There are 13 crystals that contain selenium to choose from. We look for one with a band gap of 1.9 eV, within 0.1 eV. The band gap is calculated with AM05 in SIESTA, one candidate at a time.

We start from known values. The table shows the formation energy of each candidate, taken from earlier calculations.

```
candidate     structure  formation energy (eV/atom)
Mg3Zn3TeSe5        P31m                       −0.84
PdPtTe2Se2         P2/m                       −0.27
InSbSe2            P3m1                       −0.11
Cd6Se5S            P3m1                       −0.55
Mg3Zn3Te5Se        P31m                       −0.56
Zn4Te2SeS            Pm                       −0.43
Zn2Pb6Te5Se3       Amm2                       −0.34
ZnBe3SeO3            Pm                       −1.74
LiInSe           P4/mmm                       −0.51
Na8SeS3           Pm-3m                       −1.08
Ge4Te2SeS          C2/m                       −0.18
Zn2SeS            F-43m                       −0.70
Cd3Hg2Se3S2         R3m                       −0.45
```

We know something about crystals that contain selenium from earlier results. When their formation energy rises, their band gap mostly falls. So a candidate with a higher formation energy likely has a smaller band gap.

We start with Zn2SeS. The result is 1.7 eV. The last result is too low. We therefore try Mg3Zn3TeSe5, whose formation energy of −0.84 eV/atom is lower. This gives 1.9 eV. The result is close enough to the target. This crystal is the answer.